Biaxial strain in the (111) plane that gives InP (zinc blende) the wanted density

This run series determines the biaxial strain in the (111) plane at which the density of InP (zinc blende) reaches 4.58 g/cm³, within 0.01 g/cm³. Each run is a PET-OMat-S calculation in UPET. Only the settings -1, 0, +1 and +2 % are available for runs.

The starting setting is +1 %. The calculated value there is 4.51 g/cm³. The current value is too low. It is known that stretching a crystal usually lowers its density. The search therefore moves to -1 %, which gives 4.64 g/cm³. Fitting a straight line to the last two runs gives an estimate of -0.1 %. The run is made at 0 %, the nearest available setting. The result is 4.58 g/cm³. The target of 4.58 g/cm³ is reached within the tolerance. The search stops after three runs.